We look for the strain along [010] under uniaxial stress that brings the Fermi velocity of WMoC2 (Pmm2) to 5.142 ×10⁵ m/s within 0.020 ×10⁵ m/s, calculating with PW91 in FLEUR MaX-R8.1. All calculations start from structures that were relaxed earlier with r2SCAN. The possible settings for a run are limited to -1.6, -0.8, 0, +0.8 and +1.6 %, so the answer has to be found among these values.

At +1.6 %, the starting point, the calculation gives 4.814 ×10⁵ m/s. The starting setting was the most extreme one available, and the value it produced was too low. It follows that the answer must lie among the settings on one side only. The next step therefore takes +0.8 %, with the result 4.825 ×10⁵ m/s. Since the last step fell short, the search continues in the same direction to 0 %, which gives 4.897 ×10⁵ m/s. The direction was right and the step too short, so -1.6 % is tried next and yields 5.142 ×10⁵ m/s. The deviation from the target is now within the tolerance. The search therefore ends after four runs.